# Finding a given formation energy among crystals of space group R3

Search among 15 crystals of space group R3 for a formation energy of -2.0664 eV/atom (tolerance 0.1000 eV/atom). Each candidate run separately, SevenNet-0+D3(BJ) in SevenNet 0.13.0. Volume per atom for each candidate, from earlier calculations:

| candidate | volume per atom (Å³) |
|---|---|
| GaIn3O6 | 12.2 |
| Mg2TiSiO6 | 9.5 |
| Mg2ZrSiO6 | 10.1 |
| In6BSb7 | 31.7 |
| Mg2HfSiO6 | 10.1 |
| LaScBi2O6 | 15.4 |
| TiZn2SnO6 | 11.1 |
| In3BiO6 | 13.8 |
| AlGa3O6 | 9.6 |
| Al2GaInSe6 | 21.9 |
| KLiBi2O6 | 13.9 |
| Al3GaO6 | 8.9 |
| MgCdGe2O6 | 10.7 |
| Mg2GeSnO6 | 10.7 |
| AlIn6Sb7 | 34.2 |

Previous results for crystals of space group R3: larger volume per atom, mostly higher formation energy. Used to order the candidates.

Start with GaIn3O6: -1.7224 eV/atom. Above target, so smaller volume per atom next: Mg2TiSiO6, volume per atom 9.5 Å³, gives -2.9210 eV/atom. Estimate by straight line: volume per atom ≈ 11.4 Å³. Next TiZn2SnO6 (11.1 Å³): -2.0222 eV/atom. Accepted as the crystal looked for. Total: three runs.